# Finding a chosen band gap among crystals of three elements

Goal: among 8 crystals of three elements, find one with a band gap of 2.046 eV (tolerance 0.200 eV). Each candidate is calculated separately in VASP at the r2SCAN level. Structures used here were first relaxed at the PBE level.

Already available for all candidates is the mean atomic mass:

\begin{tabular}{lr}
\hline
candidate & mean atomic mass (u) \\
\hline
RbBH4 (F-43m) & 17 \\
HfCoNi (Imma) & 99 \\
InAlN2 (Pmn2\_1) & 42 \\
Rb2MnS2 (Ibam) & 58 \\
Y3GaO6 (R3) & 43 \\
ZrHf4N5 (R-3m) & 88 \\
HfW2N3 (P-3m1) & 98 \\
Cd2P2O7 (C2/m) & 36 \\
\hline
\end{tabular}

Guide for the choice: in earlier results for crystals of three elements, a higher mean atomic mass mostly comes with a smaller band gap. For HfW2N3, taken first, the band gap is 0.000 eV. The result lies below the target. The next candidate therefore has a lower mean atomic mass: Rb2MnS2, at 58 u, which gives 2.027 eV. This is the crystal that was looked for, so the search stops here.